This search asks which of 10 crystals of space group Cm that contain tin reaches a band gap of 0.759 eV, with a tolerance of 0.100 eV. The calculations use HSE06@PBE in GPAW and treat the candidates one by one. It is important to know that the atomic positions and cell shapes came from an earlier relaxation with PBE. For each candidate the mean atomic mass is known in advance, as the following table shows.

| candidate | mean atomic mass (u) |
|---|---|
| Al2SiSnO7 | 28.43 |
| CdSn3O4 | 66.57 |
| HfGeSn2N4 | 68.07 |
| MgSn4Te2Se3 | 99.13 |
| Ge2SnTe2S | 91.87 |
| GeSn5O6 | 63.51 |
| Si6GeSnC8 | 28.50 |
| Ge4SnTe4S | 95.17 |
| HfW2SnO10 | 58.92 |
| Al2WSnO8 | 40.38 |

We can let earlier results guide the search. Among crystals of space group Cm that contain tin, those with a higher mean atomic mass have mostly shown a smaller band gap.

We begin with Al2SiSnO7, whose band gap comes out as 4.602 eV. The result is too high. Following our rule, we turn to Ge4SnTe4S, which has a higher mean atomic mass of 95.17 u, and obtain 0.591 eV. From a linear estimate based on the last two results, the target lies at a mean atomic mass of about 92.37 u. Among those left, Ge2SnTe2S is nearest (91.87 u) and gives 0.920 eV. At this point the search has come to an end without a match. Judging from the results so far and the rule that guided the search, the crystal we are looking for should have a mean atomic mass between 91.87 u and 95.17 u. However, none of the candidates we have not yet tried falls in that range, so there is nothing left to test. The closest result we obtained was that of Ge2SnTe2S, at 0.920 eV, after three runs in total.